Which biaxial strain in the (001) plane brings the density of HfO2 (Pca2_1) to 10.272 g/cm³, within 0.030 g/cm³? PET-OMat-S calculations in UPET 0.3.1 give the answer. Settings are limited to 0, +1, +2 and +3 %.

First run at 0 %: 10.358 g/cm³.

The value so far is too high. Since stretching a crystal usually lowers its density, the next run uses +1 %, which gives 10.207 g/cm³. No setting meets the target 10.272 g/cm³. The neighbouring settings 0 % and +1 % bracket it without either result falling within tolerance, and +1 % comes closest with 10.207 g/cm³. Linear interpolation between them puts the target near +0.6 %.